At which pressure does the density of YHF (half-Heusler) come to 4.90 g/cm³, within 0.03 g/cm³? To answer this, PBE calculations are run in VASP 6.6.1 at several settings. Only the settings 0, 4, 8 and 12 GPa can be computed.

The first run, at 0 GPa, gives 4.54 g/cm³. The next setting follows from the fact that pressure raises the density. Since the value so far is too low, the run is made at 4 GPa, and the result is 4.73 g/cm³.

The last two results define a straight line that reaches the target at about 7.6 GPa. Since the closest setting available is 8 GPa, the next run uses it and gives 4.90 g/cm³. This result is within the tolerance, so the search ends here.

For reference, the following table gives each run in sequence, as it was performed.

```
pressure (GPa),density (g/cm³)
0,4.54
4,4.73
8,4.90
```